Band gap across crystals of space group P-4m2: searching for a target value

We have 10 crystals of space group P-4m2 and want the one whose band gap is 1.32 eV, give or take 0.05 eV. Each candidate is calculated separately with LDA in PySCF. The crystal structures were relaxed beforehand with PBEsol, not with the method used for these values.

The mean atomic mass of each candidate, known in advance, is listed here.

```
candidate  mean atomic mass (u)
In2AsP                    83.88
TiAlN2                    25.72
LaNbO4                    49.30
HgCdTe2                  142.05
Al2AsP                    39.96
Zn2TeSe                   84.33
AlBN2                     16.45
Ga2AsP                    61.34
Al4Sb3As                  68.52
HgPbTe2                  165.75
```

Looking at earlier results for crystals of space group P-4m2, the ones with a higher mean atomic mass mostly show a smaller band gap, so the mean atomic mass serves as a guide in the choice.

I started with AlBN2, which gives 2.99 eV. That is too high, so the next candidate should have a higher mean atomic mass: Zn2TeSe, with 84.33 u. It gives 0.77 eV. A straight line through the last two results puts the target at a mean atomic mass of about 67.51 u. Of the remaining candidates, Al4Sb3As comes nearest (68.52 u), and it gives 0.94 eV. Fitting a straight line to the last two results gives a mean atomic mass of about 33.18 u. The remaining candidate closest to that is Al2AsP (39.96 u), and it comes out at 1.28 eV. So this crystal is the one, found after four runs.